# Matching a target density of Pd3PtSi2Ge2 (Pm) through adjustment of the share of Pd replaced by Ir

This section seeks the share of Pd replaced by Ir for which Pd3PtSi2Ge2 (Pm) attains a density of 11.38 g/cm³, allowing a deviation of 0.20 g/cm³. The density is calculated with MACE-MPA-0 using MACE. Runs were possible at 0, 33.3, 66.7 and 100 % only, and the discussion below is confined to these settings.

At 66.7 %, the initial calculation yields a value of 11.90 g/cm³.

The result is too high. Since one run alone does not indicate the direction in which to proceed, a further calculation follows at 33.3 %, which yields 10.65 g/cm³. The search ends without a setting that meets the tolerance. The settings 33.3 % and 66.7 % are adjacent, and their results enclose the target of 11.38 g/cm³, but both lie outside the permitted deviation. The closest result is that of 66.7 %, namely 11.90 g/cm³. Interpolating linearly between the two gives an estimate of about 53 %.